We want to find the thickness of a film with (11-20) faces at which BN (wurtzite) has a band gap of 3.901 eV, within 0.008 eV. To find it, we use calculations with PBE, carried out in SIESTA. Calculations are available only at the following settings: 5.1, 7.7, 10.2 and 12.8 Å.

A first run at 12.8 Å yields 4.068 eV. Since the first run already sat at one end of the range of settings and its value was too high, the remaining candidates all lie on one side of it. Of these, 7.7 Å comes next, and it gives 3.982 eV. The last step went the right way but not far enough, so the next run is at 5.1 Å, further on. It gives 3.903 eV. With this, the target of 3.901 eV is met within the tolerance, and the search is complete.